## The hunt through crystals that contain arsenic for a given maximum zone-centre phonon frequency without LO shift

One by one, 12 crystals that contain arsenic can be calculated with r2SCAN+rVV10 in the unnamed code. The question is which of them has a maximum zone-centre phonon frequency without LO shift of 272 cm⁻¹, within 10 cm⁻¹. Earlier calculations supply one number per candidate, the mean nearest-neighbour distance:

\begin{tabular}{lr}
\hline
candidate & mean nearest-neighbour distance (Å) \\
\hline
Ge2As2Te5 (P-3m1) & 2.8861 \\
Cd2AsI (P3m1) & 2.6665 \\
InAs (wurtzite) & 2.6314 \\
As2S3 (C2/m) & 2.3178 \\
As2Se3 (C2/m) & 2.4843 \\
Ca4As2O (I4/mmm) & 2.5584 \\
As2Te3 (C2/m) & 2.7058 \\
AlIn2As3 (P3m1) & 2.5360 \\
In3As2P (Imm2) & 2.5786 \\
GaAs (wurtzite) & 2.4421 \\
GaAsP2S6 (R3) & 2.1838 \\
AsPO4 (Pnma) & 1.5789 \\
\hline
\end{tabular}

Within crystals that contain arsenic, earlier results link a larger mean nearest-neighbour distance to a lower maximum zone-centre phonon frequency without LO shift in most cases. That link steers the choice.

We begin with GaAsP2S6. Its maximum zone-centre phonon frequency without LO shift comes out as 550 cm⁻¹.

The value is above the target, so the next choice is As2Se3, with a larger mean nearest-neighbour distance of 2.4843 Å, and it gives 251 cm⁻¹.

A linear estimate from the last two results points to a mean nearest-neighbour distance near 2.4632 Å. The closest remaining candidate is GaAs, with 2.4421 Å, and its result is 269 cm⁻¹.

This crystal meets the target, and the search stops here.